Using HSE12 in VASP, we calculate the band gap of 9 crystals of four elements one at a time until we find one that reaches 1.354 eV within 0.060 eV. We already know the mean atomic mass of all the candidates, and it is given in the following table.

| candidate | structure | mean atomic mass (u) |
|---|---|---|
| GaCdAsSe | R3m | 84.0 |
| CdAg2SnTe4 | I-42m | 119.7 |
| Mg2SiSnAs4 | I-4 | 61.9 |
| MgGeSbAs | I2_12_12_1 | 73.4 |
| CdAg2GeTe4 | I-42m | 113.9 |
| AlCdAsSe | R3m | 73.3 |
| Ba2ZrSnO6 | Fm-3m | 58.1 |
| CdAg2SiTe4 | I-42m | 108.3 |
| MgGeAsP | I2_12_12_1 | 50.7 |

Among crystals of four elements, a higher mean atomic mass has mostly gone together with a smaller band gap in earlier results. We use this trend to decide which candidate to try next. For the first candidate, CdAg2SnTe4, the band gap comes to 0.898 eV. To raise the result, a candidate with a lower mean atomic mass is selected: CdAg2GeTe4 (113.9 u), giving 0.859 eV. Against the rule of thumb, the result for CdAg2GeTe4 moved away from the target, so the mean atomic mass alone does not settle the matter. We proceed with the next step. Since the value is too low, the search turns to a lower mean atomic mass, choosing CdAg2SiTe4 (108.3 u). It gives 1.399 eV. With this result inside the tolerance, we have found the crystal we were looking for.